The target is a uniaxial stress of -0.53 GPa for Zn2TeSe (R3m), with a tolerance of 0.07 GPa. The setting varied is strain along [0001] under uniaxial stress. Each run is a CHGNet 0.3.0 calculation in the chgnet package. Runs are available only at -2, -1, +1 and +2 %.

The search starts at -1 %. The result there is -0.34 GPa.

The last result was too high. The choice of the next setting follows from the fact that more stretching needs more tensile stress. That setting is -2 %. It yields -0.71 GPa.

The results for -2 % and -1 % lie on either side of -0.53 GPa. These two settings are neighbours, so nothing lies between them. Neither is close enough. -2 % comes closest, with -0.71 GPa. Interpolating in a straight line gives about -1.5 %.